For BN (zinc blende), I look for the biaxial strain in the (110) plane that brings the density to 3.636 g/cm³, with a tolerance of 0.010 g/cm³. Each run is a PBEsol calculation in VASP. The settings at which I am able to carry out runs are -3, -2, -1 and 0 %.

The first run, at 0 %, gives 3.510 g/cm³. My result is too low at this point. Since stretching a crystal usually lowers its density, the next setting should be -1 %. It gives 3.573 g/cm³.

If I draw a straight line through the last two results, it meets the target near -2.0 %. I run the closest available setting, -2 %, and obtain 3.637 g/cm³. That is close enough to the target of 3.636 g/cm³, and I stop after three runs.

To close, I list the runs described above in the table below, kept in the order in which I ran them.

```
strain (%)  density (g/cm³)
0                     3.510
-1                    3.573
-2                    3.637
```